Among 10 crystals of space group C2/m that contain nitrogen, we looked for one with a band gap of 1.90 eV, within 0.07 eV. The band gap was calculated with PBE in GPAW 26.7.0, candidate by candidate. We did not relax the structures here. That had been done earlier with PBEsol.

For each candidate, the mean atomic mass was known in advance. The table gives it.

```
candidate   mean atomic mass (u)
Zr5TiN6                       49
Ga2AsN                        57
GaAl3N4                       26
Sc3GaIn2N6                    43
Sc2Al3GaN6                    27
ScAlN2                        25
YSc4InN6                      39
Sc3Ga2InN6                    39
ZrTiN2                        42
NbNO                          41
```

Among crystals of space group C2/m that contain nitrogen, a higher mean atomic mass had mostly gone with a smaller band gap in earlier results. We used this to choose.

The first candidate was YSc4InN6. Its band gap came out as 0.83 eV. This was too low. We picked GaAl3N4, with a lower mean atomic mass of 26 u. The result was 2.78 eV. The result was above the target. We chose Sc2Al3GaN6, whose mean atomic mass was higher at 27 u. It gave 1.72 eV. The target window for mean atomic mass was set at 26 u to 27 u. It followed from the earlier results and the rule that guided the search. No candidate left untried had a mean atomic mass inside it. The nearest value was Sc2Al3GaN6's, 1.72 eV. The search ended there.